For GaP (wurtzite), the strain along [0001] under uniaxial stress is varied until the volume per atom comes within 0.020 Å³ of 19.758 Å³. All runs use PBEsol in VASP. Only -2.4, -1.6, -0.8 and 0 % can be used as settings.

The first run, at 0 %, gives 20.063 Å³. A value that is too high calls for a change of setting. It is known that stretching a crystal usually gives it more volume. This points to -1.6 %. With -1.6 %, the value is 19.852 Å³.

The last two points, joined by a straight line, meet the target at about -2.31 %. The closest setting on offer is -2.4 %. There the value is 19.749 Å³. The search ends here, after three runs. The result is within the tolerance.